The 13 crystals of four elements are searched for a Young's modulus of 116.3 GPa, within 10.0 GPa, by calculating one candidate at a time with PET-OMat-S in UPET.

Earlier calculations give the following values of volume per atom for the candidates:

```
candidate,volume per atom (Å³)
TiTa2NbN4 (Pmm2),10.72
MnFe3Co2Pd2 (P4mm),12.90
Ta4AlGeC2 (P-6m2),14.43
ZnCr4NiSe8 (F-43m),20.39
CuAgAu2Sn2 (Cmcm),19.90
LaCoNiGe2 (P4/mmm),17.42
TiTaNbMo3 (Cmm2),16.61
LuScFe4O8 (C2/m),12.36
Co2NiIrGe4 (P4/mmm),13.29
AlBSbAs (Cm),21.31
AlGa2SbP2 (P3m1),23.65
Zn3Cd2TeS4 (Imm2),24.20
NbVCrN3 (P-62m),10.07
```

For crystals of four elements, earlier results link a larger volume per atom mostly to a lower Young's modulus. The search uses this to choose candidates. First candidate: Zn3Cd2TeS4, giving 59.0 GPa. The result is too low, so AlBSbAs follows, with a smaller volume per atom of 21.31 Å³. It yields 109.5 GPa. The value falls inside the tolerance, so the search stops with this crystal.